Search among crystals that contain gallium for a given minimum optical phonon frequency

Candidates are 13 crystals that contain gallium. Want minimum optical phonon frequency at 104.9 cm⁻¹, within 3.0 cm⁻¹. PBEsol in Quantum ESPRESSO, one at a time. Known from earlier runs: the volume per atom of each candidate. See the table.

| candidate | volume per atom (Å³) |
|---|---|
| GaCl3 (R-3c) | 20.83 |
| ScGaN2 (P4/mmm) | 10.43 |
| GaInN2 (P3m1) | 13.42 |
| ScAlGa2N4 (P-4m2) | 11.83 |
| GaInCu2O4 (P-3m1) | 12.21 |
| Al2GaAs3 (P3m1) | 22.83 |
| VGaPt2 (Heusler) | 14.57 |
| AlGaIn2O6 (P-6m2) | 11.21 |
| GaBSbP (P3m1) | 18.93 |
| GaInO3 (P6_3/mmc) | 11.55 |
| GaBSb2 (P-4m2) | 22.74 |
| GaBSbAs (P3m1) | 19.42 |
| Zn2GaPN4 (I-4) | 10.56 |

Among crystals that contain gallium, earlier results link a larger volume per atom to a lower minimum optical phonon frequency in most cases. The choice follows this.

ScAlGa2N4 first. Result: 126.4 cm⁻¹.

Over target, so larger volume per atom next. Candidate GaInN2, volume per atom 13.42 Å³. Result: 105.0 cm⁻¹.

So this crystal meets the target of 104.9 cm⁻¹. Search finished after two runs.